Selecting, from crystals that contain mercury, a crystal of given longitudinal speed of sound

Calculations with r2SCAN in the unnamed plane-wave code are used to find, among 13 crystals that contain mercury, a crystal with a longitudinal speed of sound of 4.2 km/s, within 0.1 km/s. The candidates are treated one at a time. Each candidate is listed below together with its mean atomic mass, which is already known.

```
candidate    structure  mean atomic mass (u)
CdHg2S3           P3m1                101.63
HgCdTe2          P-4m2                142.05
Be2CdHgS4         P3m1                 57.41
Zn3HgSe4            Cm                 89.08
Mg3HgO4           P2/m                 42.19
CdHg2Se3          P3m1                125.08
MgIn4HgS8        F-43m                 67.19
Zn2CdHgS4         P3m1                 71.50
BeCdHgSe3         P3m1                 93.15
ZnHgSe2         P6_3mc                105.98
Cd3HgTe2SeS         Cm                113.01
CdHg2Te3          P3m1                149.40
BaMg2Hg3O6        C2/m                 73.64
```

Earlier results for crystals that contain mercury show that those with a higher mean atomic mass mostly have a lower longitudinal speed of sound. This tendency guides the choice of candidates here.

The first candidate is Zn3HgSe4, with a longitudinal speed of sound of 3.9 km/s. The result is below the target, which points to a crystal with a lower mean atomic mass. For BaMg2Hg3O6, with a mean atomic mass of 73.64 u, the value obtained is 3.9 km/s. Since the result falls short of the target, the next candidate is chosen with a lower mean atomic mass. This is MgIn4HgS8, with a mean atomic mass of 67.19 u, and its calculation yields 4.7 km/s. Linear estimation from the two latest results indicates a mean atomic mass of about 71.22 u. Of those remaining, Zn2CdHgS4 (71.50 u) is the nearest, and it gives 4.3 km/s. The result matches the target of 4.2 km/s within the tolerance, so this crystal is identified as the one sought.